The question is at which biaxial strain in the (001) plane the density of NiPS3 (C2/m) reaches 3.398 g/cm³, within 0.005 g/cm³. We answer it with rev-vdW-DF2 calculations in VASP. We can only run the calculation at a fixed set of settings, namely -1, -0.5, 0, +0.5 and +1 %.

At 0 %, the first calculation comes out at 3.410 g/cm³.

The value so far is too high. We know that stretching a crystal usually lowers its density, so the next setting should lie on the side that corrects this. That points to +0.5 %, which gives 3.384 g/cm³. The search stops with no setting found. The two neighbours 0 % and +0.5 % bracket the target, 3.398 g/cm³, but both results are outside the tolerance. We report 0 % as the closest, at 3.410 g/cm³, and note that a straight line between the two results reaches the target at about +0.23 %.